It is to be determined at which thickness of a film with (110) faces the density of states near the Fermi level of MgPtSb (half-Heusler) is 0.614 states/eV per atom, with a tolerance of 0.010 states/eV per atom. PBE calculations in VASP 6.6.1 are used for this. The choice of setting is confined to 4.5, 6.7, 9 and 11.2 Å, as runs cannot be performed anywhere else.

A first run was made at 11.2 Å, giving 0.407 states/eV per atom. Since the first run, at an extreme setting, gave a value that was too low, the settings on one side only are left. The next run is made with 9 Å, giving 0.531 states/eV per atom.

The next run was made further along, at 6.7 Å, because the last step had not gone far enough. It gave 0.568 states/eV per atom. The direction of the last step was correct, but it did not go far enough. At 4.5 Å, further on, 0.619 states/eV per atom was obtained. As the target is reached within the tolerance, the search is stopped. Four runs were made in all.